The density of AlAgTe2 (I-42d) should come to 5.425 g/cm³, within 0.020 g/cm³. The pressure that achieves this is sought with r2SCAN in VASP. At 0, 1.5, 3 and 4.5 GPa a run is possible, and at no other setting.

A first calculation at 3 GPa returns 5.578 g/cm³. So far the result is too high, and pressure raises the density. That points to 0 GPa, which gives 5.279 g/cm³. From the last two runs, a linear estimate gives roughly 1.5 GPa. 1.5 GPa is the nearest setting on offer, and it yields 5.436 g/cm³. That is within the tolerance of the target, so the search ends.